# A search over the biaxial strain in the (001) plane for a target density of Zr3HfN4 (P4/mmm)

The aim is to find the biaxial strain in the (001) plane at which the density of Zr3HfN4 (P4/mmm) equals 8.451 g/cm³ to within 0.030 g/cm³. I use PBE calculations carried out with VASP. For this question I was limited to -2.4, -1.2, 0, +1.2 and +2.4 %.

My first run, at 0 %, gives 8.776 g/cm³. At this point my result was too high. It is known that stretching a crystal usually lowers its density, so the next setting I chose was +1.2 %, and it yielded 8.618 g/cm³. From a linear estimate based on the last two runs, I expect the target near +2.5 %. I run the closest available setting, +2.4 %, and obtain 8.460 g/cm³. With 8.460 g/cm³ at +2.4 %, the target of 8.451 g/cm³ is reached after three runs.

The runs are summarized below in the order in which they were made.

| strain (%) | density (g/cm³) |
|---|---|
| 0 | 8.776 |
| 1.2 | 8.618 |
| 2.4 | 8.460 |